## Share of Al replaced by In as a control on the volume per atom of Al2AsN (P3m1)

To determine the share of Al replaced by In that gives Al2AsN (P3m1) a volume per atom of 19.9 Å³ (within 0.2 Å³), I performed calculations with PBE in VASP. The available data are limited to the settings 0, 25, 50, 75 and 100 %.

I started the search at 50 %, where the value comes out as 19.4 Å³.

This is too low. Since one run does not tell me in which direction to move, I made a second run at 75 %, which gives 20.6 Å³.

No setting meets the tolerance. The target of 19.9 Å³ lies between the results for 50 % and 75 %, two neighbouring settings, but neither comes close enough. The nearer of the two is 50 %, with 19.4 Å³, and a straight line between the two results reaches the target at about 60 %.